**Screening of crystals that contain germanium for a given mean nearest-neighbour distance**

Which of 13 crystals that contain germanium has a mean nearest-neighbour distance of 2.5896 Å, within 0.0400 Å? Mean nearest-neighbour distance is calculated for one candidate at a time with revPBE in SIESTA 5.4.2. Mean atomic mass is already known for each candidate:

| candidate | mean atomic mass (u) |
|---|---|
| Co3NiSi3Ge (Pm) | 49.0 |
| Ni2Pt2Si3Ge (Pm) | 83.1 |
| ZrGeO4 (I4_1/a) | 38.0 |
| GeSn (zinc blende) | 95.7 |
| Si3GeO8 (P2/m) | 23.7 |
| Ni2AuGe (Heusler) | 96.7 |
| Na2ZnGe (Cmcm) | 46.0 |
| SiGeO4 (F-43m) | 27.5 |
| SiGe (zinc blende) | 50.4 |
| MgGeBiP (R3m) | 84.2 |
| ZrSi5Ge5C (Cm) | 50.6 |
| TiGe (P4/nmm) | 60.2 |
| Ti2W2Si3Ge (Pmm2) | 77.5 |

For crystals that contain germanium, earlier results indicate that the mean nearest-neighbour distance is mostly larger where the mean atomic mass is higher. Candidates are selected accordingly. The first candidate is Ti2W2Si3Ge. Its mean nearest-neighbour distance is 2.6321 Å. The result exceeds the target. The next choice, TiGe, has a lower mean atomic mass of 60.2 u and gives 2.5973 Å. This is the crystal being searched for, and the search ends.